**Searching crystals of space group R3m for a target elastic constant C12**

We screened 15 crystals of space group R3m for an elastic constant C12 of 42.16 GPa, within 5.00 GPa, by calculating one candidate at a time with PET-MAD-S 1.6 in UPET 0.3.1.

The following table lists the candidates together with their mean nearest-neighbour distance, taken from earlier calculations.

| candidate | mean nearest-neighbour distance (Å) |
|---|---|
| Al4GaSbAs4 | 2.47 |
| NbMoSiC | 2.27 |
| Zn2Cd2Te3Se | 2.63 |
| TaNb3WC5 | 2.22 |
| HfTa2NbC4 | 2.24 |
| In4P3N | 2.40 |
| WMoB4 | 1.94 |
| VTlC2 | 1.97 |
| MgRuP2 | 2.30 |
| GaAlP2 | 2.37 |
| CdRuP2 | 2.31 |
| Zr2Si3GeN8 | 1.91 |
| Ge3SnPb4 | 2.75 |
| Mg3ZnTe3Se | 2.66 |
| Cd4HgTe5 | 2.84 |

The selection relied on a trend observed earlier for crystals of space group R3m: where the mean nearest-neighbour distance was larger, the elastic constant C12 was mostly lower. The calculation for MgRuP2, the first candidate, yielded 106.50 GPa. As the result was too high, Zn2Cd2Te3Se followed, with a larger mean nearest-neighbour distance of 2.63 Å. It gave 30.04 GPa. Since the value fell short of the target, the next candidate was chosen with a smaller mean nearest-neighbour distance. The calculation for Al4GaSbAs4 (2.47 Å) yielded 39.99 GPa. The target was met by Al4GaSbAs4, at 39.99 GPa, after three runs.